## Effect of pressure on the maximum zone-centre phonon frequency without LO shift of AgInTe2 (I-42d), with a target value in view

Using HSE06 in the unnamed code, I look for the pressure at which AgInTe2 (I-42d) reaches a maximum zone-centre phonon frequency without LO shift of 168.02 cm⁻¹, within 0.60 cm⁻¹. Runs are available at 0, 0.5, 1, 1.5 and 2 GPa and at no other settings.

At 0 GPa, the result is 165.24 cm⁻¹. My first run used the setting at one end of the range, and its result came out too low. That leaves only settings on one side, so I ran 0.5 GPa next, which gives 168.19 cm⁻¹. It matches the target of 168.02 cm⁻¹ within the tolerance. Search complete.